**Pressure as a means of setting the volume per atom of Ta2NbVO10 (Pm)**

Calculations with MACE-MPA-0 in MACE 0.3.16 are used to locate the pressure at which the volume per atom of Ta2NbVO10 (Pm) reaches 13.81 Å³ to within 0.02 Å³. Runs are limited to 0, 1.5, 3 and 4.5 GPa, and no intermediate settings are available.

Starting at 0 GPa, we obtain 13.94 Å³. Physically, pressure lowers the volume per atom. As the value so far is too high, the next run was made with 1.5 GPa, which yields 13.81 Å³. With this, the target of 13.81 Å³ is met within the tolerance, and the search stops here.